### The strain along [100] under uniaxial stress at which MgAgN (Pnma) reaches a target uniaxial stress

The question here is which strain along [100] under uniaxial stress sets the uniaxial stress of MgAgN (Pnma) to −1.165 GPa, within 0.100 GPa, and we answer it with PET-MAD-S 1.6 calculations in UPET. The available settings are -1.6, -0.8, +0.8 and +1.6 %, and no others.

A first calculation at +1.6 % gives 1.024 GPa. The value so far is too high. Since more stretching needs more tensile stress, the next run moves to −0.8 %, which gives −0.580 GPa. Drawing a straight line through the last two results, we expect the target at about −1.68 %. The nearest setting, −1.6 %, yields −1.095 GPa. At −1.6 % we reach −1.095 GPa, close enough to −1.165 GPa, so the search stops after three runs.